A target ionisation energy among films that contain tantalum

Goal: an ionisation energy of 5.01 eV (tolerance 0.10 eV) among 11 films that contain tantalum. Method: PBE in SIESTA, one candidate per run. I took the structures from an earlier relaxation at the PBEsol level.

The band gap of each candidate is known from earlier calculations and is listed below.

```json
[
  {"candidate": "Ta2O5(010)", "crystal structure": "Pmmn", "film": "13.0 Å", "band gap (eV)": 0.850},
  {"candidate": "YTaO4(010)", "crystal structure": "P2/c", "film": "5.4 Å", "band gap (eV)": 4.681},
  {"candidate": "TaSiC2(10-10)", "crystal structure": "P6_3mc", "film": "5.5 Å", "band gap (eV)": 0.187},
  {"candidate": "MgTaNbO6(100)", "crystal structure": "P-42_1m", "film": "9.5 Å", "band gap (eV)": 2.784},
  {"candidate": "TaCrO4(010)", "crystal structure": "Cmmm", "film": "6.6 Å", "band gap (eV)": 0.593},
  {"candidate": "LaTaO4(010)", "crystal structure": "Cmc2_1", "film": "14.7 Å", "band gap (eV)": 3.248},
  {"candidate": "TaNbO5(100)", "crystal structure": "Pmn2_1", "film": "9.6 Å", "band gap (eV)": 2.026},
  {"candidate": "LiTaO3(11-20)", "crystal structure": "R3c", "film": "5.1 Å", "band gap (eV)": 3.882},
  {"candidate": "TaAlO4(010)", "crystal structure": "Pbcn", "film": "16.9 Å", "band gap (eV)": 3.207},
  {"candidate": "MgTa2O6(001)", "crystal structure": "P4_2/mnm", "film": "13.8 Å", "band gap (eV)": 2.671},
  {"candidate": "ScTaO4(001)", "crystal structure": "C2/m", "film": "19.5 Å", "band gap (eV)": 3.407}
]
```

Earlier results for films that contain tantalum link the two properties: a larger band gap mostly means a higher ionisation energy. I pick the candidate accordingly. I began with TaNbO5(100), whose ionisation energy I calculated as 6.01 eV. Since the value exceeds the target, I took TaCrO4(010), whose band gap is smaller at 0.593 eV. The result was 4.95 eV. With this result inside the tolerance, I have found the crystal, after two runs.